HSE06 calculations in VASP 6.6.1 are run on 11 crystals of 5 elements, one at a time, until one shows a band gap of 3.53 eV within 0.10 eV. Before these calculations, the structures were relaxed with PBEsol.

The table lists the known mean atomic mass of every candidate.

```
candidate	structure	mean atomic mass (u)
Cr3Ag2TeSe4S2	P3	73.3
SrHfTiSnO6	Pmm2	52.9
NaLi2Sc3N3Cl3	Cm	26.7
Zn3Al3As2PS3	Cm	46.2
Li2AlGaTe2Se2	P1	65.5
CaZrTiPbO6	Amm2	48.2
Ga2In4Sb2AsP3	Cm	84.2
AlGaAg2Te2Se2	C2	90.7
HfSiGeSnO8	Pmmm	43.8
Cd10Hg2Te10SeS	P1	121.3
Zr2Zn2CuAg3Se8	C2	83.3
```

Earlier calculations on crystals of 5 elements show mean atomic masses and band gaps mostly moving in opposite directions: a higher mean atomic mass tends to come with a smaller band gap. The search relies on this.

Cr3Ag2TeSe4S2 is calculated first and gives 0.00 eV.

This is too low, so the next candidate has a lower mean atomic mass: HfSiGeSnO8, at 43.8 u. It gives 3.23 eV.

To raise the value, the next choice has a lower mean atomic mass: NaLi2Sc3N3Cl3, with 26.7 u, giving 4.80 eV.

The search is complete without a hit. Its guiding rule, applied to the results, places the mean atomic mass of the wanted crystal between 26.7 u and 43.8 u. All untried candidates fall outside this window. The closest value, 3.23 eV, was found for HfSiGeSnO8.